## Screening of films that contain copper for a wanted electron affinity

The search concerns 10 films that contain copper, of which one with an electron affinity of 4.10 eV (within 0.04 eV) is wanted. Each electron affinity is calculated separately with r2SCAN in GPAW. For each candidate, the band gap from earlier calculations is shown in the table.

| candidate | crystal structure | film | band gap (eV) |
|---|---|---|---|
| CuGeAsSe(11-20) | R3m | 7.9 Å | 0.39 |
| LiCuS(11-20) | P6_3/mmc | 9.7 Å | 2.53 |
| ScCuTe2(11-20) | P3m1 | 6.4 Å | 0.72 |
| ZnCu2GeSe2S2(110) | Pmn2_1 | 10.0 Å | 1.27 |
| CuBr(110) | zinc blende | 6.1 Å | 1.37 |
| InCuSeS(010) | Cc | 4.0 Å | 1.77 |
| CuPN2(110) | I-42d | 9.3 Å | 1.72 |
| CrCuS2(11-20) | R3m | 6.9 Å | 0.21 |
| Cu2O(111) | Pn-3m | 7.3 Å | 0.75 |
| Cu2GeSe3(100) | Imm2 | 4.0 Å | 0.81 |

The choice is guided by earlier results for films that contain copper, in which those with a larger band gap mostly have a smaller electron affinity.

The first candidate is CuPN2(110), for which an electron affinity of 3.90 eV is obtained.

The value lies below the target. The next candidate, CuBr(110), has a smaller band gap (1.37 eV) and yields 4.04 eV.

Linear estimation from the last two results gives a band gap of about 1.22 eV. The nearest remaining candidate, ZnCu2GeSe2S2(110) (1.27 eV), is calculated and gives 3.77 eV.

The result for ZnCu2GeSe2S2(110) moved away from the target, against the rule of thumb, so the band gap is not all that counts. The search is continued. As the value is too low, Cu2GeSe3(100) is calculated next, its band gap being smaller at 0.81 eV. The result is 4.08 eV.

The target is met by this crystal, so no further candidates are examined.